Lattice parameter a of TlSe (I4/mcm) as a function of share of Se replaced by S: locating a target value

For TlSe (I4/mcm), the share of Se replaced by S is sought at which the lattice parameter a equals 8.1120 Å within 0.0100 Å. The search uses PET-OMat-S as implemented in UPET 0.3.1. It should be borne in mind that the workflow permits runs at 0, 25, 50, 75 and 100 % alone.

Starting at 0 % yields 8.2320 Å. The first run was made at one end of the range of settings, and its value came out too high. Only settings on one side of it therefore remain, so 50 % was run next, giving 8.1133 Å. With this the target of 8.1120 Å is met to within tolerance, and no further runs are needed.